The aim is to find the share of Zr replaced by Hf at which the mean nearest-neighbour distance of ZrC (rock salt) reaches 2.3366 Å, within 0.0020 Å. This is determined by calculations with PBEsol in VASP. Runs can be carried out at 0, 25, 50, 75 and 100 % only.

At 100 %, the starting point, the calculation returns 2.3025 Å.

At the extreme setting used first, the computed value is too low. The remaining settings lie on a single side, and 75 % is taken next. It gives 2.3107 Å.

The last step went in the right direction but not far enough, so the next run is made further on, at 25 %. It gives 2.3272 Å.

Moving in the same direction as before, the next run is made at 0 %. It gives 2.3355 Å.

This is sufficiently close to 2.3366 Å, and the search concludes at this point.